For Ru (fcc), the question is which biaxial strain in the (111) plane gives an in-plane stress of −4.405 GPa, to within 0.800 GPa. It is answered with LDA calculations in VASP 6.6.1. The choice of setting is confined to -1, -0.5, +0.5 and +1 %.

The search starts at +1 %, which gives 7.436 GPa. The value so far is too high. Since more stretching needs more tensile stress, the next setting is +0.5 %, which gives 3.830 GPa. Drawing a straight line through the last two results gives about −0.64 %, so the next run is at −0.5 %, the nearest setting. It gives −4.035 GPa. That is close enough to −4.405 GPa, and the search finishes here.